Target mean nearest-neighbour distance for CrFeO3 (R-3): search over biaxial strain in the (0001) plane

We search for the biaxial strain in the (0001) plane that brings the mean nearest-neighbour distance of CrFeO3 (R-3) to 1.932 Å, allowing 0.002 Å, using rigid-ion Morse in LAMMPS. The available runs cover -2, -1, 0, +1 and +2 % and no other settings.

The search begins at 0 %, which gives 1.922 Å. Setting +1 % is tried next and gives 1.931 Å. The choice follows from the last result being too low, since stretching a crystal usually moves its atoms apart. With this, the target is met and the search is complete.